Which of 10 crystals with the half-Heusler structure has a density of states near the Fermi level of 0.41 states/eV per atom within 0.03 states/eV per atom? The density of states near the Fermi level is calculated with revPBE in FLEUR MaX-R8.1, one candidate at a time. The structures had been relaxed with PBEsol before these calculations. Known values of mean atomic mass for the candidates are given below.

```
candidate  mean atomic mass (u)
CoMoSi                     61.0
TaNiSi                     89.2
InCdGe                    100.0
MgInGe                     70.6
MnCoSe                     64.3
MnCoS                      48.6
ZnInGe                     84.3
VNiSi                      45.9
NiMoSi                     60.9
MnCoTe                     80.5
```

For crystals with the half-Heusler structure, earlier results indicate that the density of states near the Fermi level is mostly lower where the mean atomic mass is higher. This guides the choice.

MgInGe comes first and gives 0.61 states/eV per atom. This is too high, so a crystal with a higher mean atomic mass follows: MnCoTe (80.5 u), which gives 0.40 states/eV per atom. It is thus the crystal sought, identified after two runs.